## Selecting a crystal by formation energy from crystals of space group Cm

Which of 11 crystals of space group Cm has a formation energy of -1.074 eV/atom, within 0.060 eV/atom? We calculate the formation energy for one candidate at a time with PBE in VASP 6.6.1.

The table below collects the mean nearest-neighbour distance of the candidates from earlier calculations.

```
candidate     mean nearest-neighbour distance (Å)
Zn3Cd5Te8                                   2.749
In2GeSnO7                                   1.909
Pb3TeSeS                                    2.981
Mg2Zn2Cd2S5O                                2.317
VGaSb4O10                                   1.900
Ga4In2As5N                                  2.361
Mg6Te3Se2S                                  2.615
CsLiH4SO5                                   1.438
AlInB4Sb6                                   2.378
ZnCdSeS                                     2.446
Al4Sb3P                                     2.544
```

The choice follows a trend in earlier results for crystals of space group Cm: where the mean nearest-neighbour distance is larger, the formation energy is mostly higher as well.

A calculation on Al4Sb3P opens the search and returns -0.237 eV/atom. Since the value is too high, the next choice is In2GeSnO7, with a smaller mean nearest-neighbour distance of 1.909 Å. The calculation returns -1.562 eV/atom. A linear estimate from the last two results points to a mean nearest-neighbour distance near 2.143 Å. The closest remaining candidate is Mg2Zn2Cd2S5O, at 2.317 Å, and it yields -1.033 eV/atom. This crystal matches the target of -1.074 eV/atom, so no further candidate is needed.